### What biaxial strain in the (001) plane gives LiFeP2O7 (P2_1) the density we are after

At what biaxial strain in the (001) plane does the density of LiFeP2O7 (P2_1) reach 2.96 g/cm³, to within 0.01 g/cm³? Calculations with CHGNet 0.3.0 in the chgnet package answer the question. Only certain settings are open to the calculations here, namely -3, -1.5, 0, +1.5 and +3 %.

The first run, at 0 %, gives 2.91 g/cm³.

At this point the value is too low. It is well established that stretching a crystal usually lowers its density, so -1.5 % is the sensible next step. It gives 2.97 g/cm³.

That is within the tolerance, so the search stops here.

Between the runs, an interpolation puts exactly 2.96 g/cm³ at about -1.25 %.